We search 14 crystals of space group P-42m for an effective hole mass of 1.57 mₑ within 0.06 mₑ, calculating each candidate separately with r2SCAN in GPAW 26.7.0. From earlier calculations, the band gap of every candidate is known:

\begin{tabular}{lr}
\hline
candidate & band gap (eV) \\
\hline
AlGaIn2As4 & 0.76 \\
ZnIn2S4 & 1.95 \\
Cd4TeSe2S & 0.94 \\
Cd4Te2SeS & 0.91 \\
YAl2GaN4 & 2.30 \\
ScAl2GaN4 & 3.50 \\
Al4SbAsP2 & 0.95 \\
ZnIn2Se4 & 1.38 \\
Al2GaInN4 & 2.38 \\
CaCdHg6S8 & 0.61 \\
AlIn7P8 & 1.32 \\
Al4Bi2SbAs & 0.80 \\
Si14GeSn & 0.51 \\
CaZn6CdS8 & 2.46 \\
\hline
\end{tabular}

For crystals of space group P-42m, earlier results link a larger band gap to a larger effective hole mass in most cases, and the choice of the next candidate follows this trend. The first candidate is ScAl2GaN4, with an effective hole mass of 2.46 mₑ. That is too high, so the next candidate has a smaller band gap: YAl2GaN4, at 2.30 eV. It gives 1.54 mₑ. The result falls within the tolerance of the target, so this crystal is the one sought, found after two runs.